Out of 12 films that contain zirconium, we look for a crystal whose ionisation energy comes to 7.692 eV, allowing 0.100 eV. Its ionisation energy is computed candidate by candidate with LDA in CP2K. The structures used here were not relaxed with the same method but had been relaxed beforehand with PBEsol.

Each candidate's band gap is available from earlier calculations, and the table that follows sets these values side by side.

```
candidate           crystal structure                     film  band gap (eV)
ZrGe2O6(10-11)                      –   12 Å, O at the surface          2.974
ZrInAgTe3(010)                 P2_1/m                    8.2 Å          0.691
ZrTiPb2O6(010)                   Amm2                   12.0 Å          2.261
Zr3Se2O4(100)                       –   8 Å, Se at the surface          0.534
CaZrS3(010)                      Pnma                    7.4 Å          1.309
ZrSiC2(11-20)                     R3m                    6.6 Å          0.694
ZrTiO4(010)                        Pc                    9.9 Å          3.489
ZrO2(100)                           –    8 Å, O at the surface          3.450
ZrGeTe4(110)                   Cmc2_1                    7.7 Å          0.545
ZrSe2(100)                     P2_1/c                   19.2 Å          0.217
Zr3S2O4(100)                        –    8 Å, S at the surface          1.207
Zr2Ge4SeO11(10-11)                  –  12 Å, Se at the surface          2.115
```

Since earlier results for films that contain zirconium show that a larger band gap mostly goes with a higher ionisation energy, the band gap of each candidate serves as a guide in choosing which one to try. The first candidate is ZrSiC2(11-20), and its ionisation energy comes out as 3.889 eV. That result is too low, so a crystal with a larger band gap comes next: ZrTiO4(010), whose band gap is 3.489 eV. It gives 7.905 eV. Drawing a straight line through the two latest results, we expect the target near a band gap of 3.341 eV. The closest remaining candidate is ZrO2(100) (3.450 eV), which yields 7.731 eV. This crystal is therefore the one the search was looking for.